Tuning the ionisation energy of SnO (Pmn2_1) through the number of layers

For SnO (Pmn2_1), the number of layers is varied until the ionisation energy reaches 5.22 eV within 0.03 eV, with each run calculated by PBE+D3(BJ) in SIESTA. The choice is limited to 1, 2, 3 and 4 layers, because runs were possible only at these settings.

The first run, at 2 layers, gives 4.94 eV.

This lies below the target. To find out which way to go, a second run is made at 1 layer, and it gives 5.22 eV.

The result lies close enough to 5.22 eV to count as a match, and the search stopped here.